Finding the biaxial strain in the (001) plane that gives TaW6 (I4/mmm) a chosen in-plane stress

Our task is to find the biaxial strain in the (001) plane at which TaW6 (I4/mmm) has an in-plane stress of -3.058 GPa, within 0.700 GPa. Calculations with GFN1-xTB, run in tblite, will answer it. We can carry out runs at -1.5, -0.75, +0.75 and +1.5 % and at no other settings.

Our first calculation is made at -1.5 %. It gives -7.043 GPa.
So far the value is too low. Physics gives a clear hint here: more stretching needs more tensile stress. Following that hint, we move to -0.75 % and obtain -3.519 GPa.
This meets the tolerance, and no further runs are needed.